# Biaxial strain in the (100) plane needed for a chosen mean nearest-neighbour distance in Sc2Al3GaN6 (Cm)

The aim here is to find the biaxial strain in the (100) plane at which Sc2Al3GaN6 (Cm) has a mean nearest-neighbour distance of 2.046 Å, give or take 0.001 Å. Each run uses PET-OMAD-S+D3(BJ) in UPET. The available settings are limited to -2, -1, 0, +1 and +2 %.

At -1 %, the first result is 2.032 Å. So far the result is too low, and stretching a crystal usually moves its atoms apart. That points to +1 %, and the run there gives 2.046 Å. That falls within tolerance, which finishes the search in two runs.